This search looked for the strain along [001] under uniaxial stress at which AlN (rock salt) had a transverse strain of 0.200 %, within 0.040 %. All runs used MEAM in LAMMPS 22 Jul 2025. Runs could be carried out only at -1.5, -0.75, +0.75 and +1.5 %.

Starting at +0.75 %, the calculation returned -0.195 %. The result was too low, and it is known that a crystal that is stretched in one direction usually shrinks across it. The search therefore moved to -1.5 %, which gave 0.419 %.

A straight line through the last two runs reached the target at about -0.70 %. The nearest available setting was -0.75 %, which gave 0.205 %. That result was close enough to 0.200 %, so the search stopped after three runs.

Below, the runs are listed in the order they were made.

```
strain (%)  transverse strain (%)
0.75                       -0.195
-1.5                        0.419
-0.75                       0.205
```